Target: a mean nearest-neighbour distance of 2.3089 Å for VCoS2Br2 (single layer), within 0.0009 Å. The setting varied is biaxial strain in its plane, and each run uses LDA in GPAW. No settings other than 0, +0.75, +1.5 and +2.25 % are available for calculation.

The search starts at 0 %, which gives 2.3026 Å. With the result too low and given that stretching a crystal usually moves its atoms apart, the search moves to +0.75 %: 2.3093 Å. That meets the target of 2.3089 Å within the tolerance, and the search stops after two runs. Between the runs, exactly 2.3089 Å corresponds to about +0.705 % by interpolation.